Finding the biaxial strain in the (100) plane that sets the density of NbWO4 (Cmmm)

This search looks for the biaxial strain in the (100) plane at which the density of NbWO4 (Cmmm) comes to 8.697 g/cm³, within 0.020 g/cm³. Each run uses LDA in VASP 6.6.1. Only the values -2.4, -1.6, -0.8 and 0 % can be sampled in the calculations.

At 0 %, the first run gives 8.462 g/cm³. The value so far is too low. We know that stretching a crystal usually lowers its density. The next run therefore used −1.6 %. It gave 8.694 g/cm³. This is within the tolerance of the target. The search ends here.